At which share of Ta replaced by V does the lattice parameter b of TaC (rock salt) reach 3.11 Å, within 0.01 Å? We answer this with PBE calculations in VASP. The choice of settings is limited to 0, 33.3, 66.7 and 100 %.

At 66.7 %, the first calculation yields 3.02 Å. Since the value is too low and the direction is unknown, we try 100 %. This gives 2.94 Å. Fitting a straight line to the last two results puts the target near 29 %. The run at 33.3 %, the nearest setting, gives 3.10 Å. This falls within the tolerance. The search is complete after three runs.